We search 9 crystals that contain carbon for a band gap of 1.22 eV, within 0.10 eV, running r2SCAN+D3(BJ) in the unnamed code on a single candidate at each step.

For each candidate, earlier calculations supply the volume per atom, shown in the table that follows.

```
candidate,structure,volume per atom (Å³)
H8C9O,P2_1/c,8.75
H2C3S2,P2_1/c,13.55
H5C4SNO4,P-1,9.83
Se2C,R-3c,29.45
Te2C,R-3c,34.64
H3C4S2NO,P-1,12.21
CF4,C2/c,12.64
H4C8N,P-1,10.10
HC,Pbca,9.26
```

The choice follows a trend in earlier results for crystals that contain carbon: where the volume per atom is larger, the band gap is mostly smaller. First, we calculate H8C9O and obtain 2.95 eV. Too high, so we turn to H2C3S2, whose volume per atom of 13.55 Å³ is larger. It gives 1.41 eV. The result lies above the target. We move to a larger volume per atom and take Se2C (29.45 Å³), which yields 2.38 eV. The result for Se2C increases the distance to the target, against expectation from its volume per atom. The search proceeds with other candidates. Since the value is too high, the next choice is Te2C, with a larger volume per atom of 34.64 Å³. The calculation returns 1.17 eV. This crystal matches the target of 1.22 eV, so no further candidate is needed.